Finding the strain along [1-100] under uniaxial stress that gives NiPtTe2 (P-3m1) a chosen uniaxial stress

The goal here is to find the strain along [1-100] under uniaxial stress at which NiPtTe2 (P-3m1) has a uniaxial stress of -0.913 GPa, within 0.090 GPa. We answer this with PBE, using GPAW. Keep in mind that the settings are fixed in advance. Only -1.5, -0.75, +0.75 and +1.5 % can be used.

As a starting point, we take -0.75 %. The result is -0.438 GPa. To correct a value that is too high, we use the fact that more stretching needs more tensile stress. This leads to -1.5 %, and the run gives -0.922 GPa. This is within the tolerance, so the search ends after two runs.